**Choosing from crystals of space group P-4m2 on the basis of mean nearest-neighbour distance**

Candidates are drawn from 10 crystals of space group P-4m2, and for each in turn the mean nearest-neighbour distance is calculated with PBEsol in GPAW 26.7.0. The aim is a value of 2.817 Å, within 0.020 Å.

For all candidates the mean atomic mass is available in advance:

\begin{tabular}{lr}
\hline
candidate & mean atomic mass (u) \\
\hline
InAuSe2 & 117.43 \\
ZnCdSe2 & 83.93 \\
Hf3WO8 & 70.61 \\
ZnCuS2 & 48.26 \\
Fe3Co2Cu7 & 60.85 \\
HgCdTe2 & 142.05 \\
Al2SbP & 51.67 \\
MgCd3Te4 & 108.99 \\
Ca6As2Br3Cl3 & 52.60 \\
AlGaBi2 & 128.67 \\
\hline
\end{tabular}

The choice is guided by earlier results for crystals of space group P-4m2, in which a higher mean atomic mass is mostly accompanied by a larger mean nearest-neighbour distance. The first calculation, for Fe3Co2Cu7, yields 2.480 Å. The result falls short of the target. The next candidate is therefore MgCd3Te4, whose mean atomic mass is higher at 108.99 u, and it yields 2.795 Å. The straight line through the two most recent results meets the target at a mean atomic mass of about 112.35 u. Nearest of the rest is InAuSe2, at 117.43 u, with a result of 2.591 Å. Contrary to the rule of thumb, InAuSe2 lies further from the target, which shows that the mean atomic mass is not all that counts. With the result below the target, HgCdTe2 follows, having a mean atomic mass of 142.05 u, which is higher. Its result is 2.807 Å. With the target of 2.817 Å met within the tolerance, the search ends here, after four runs, with this crystal.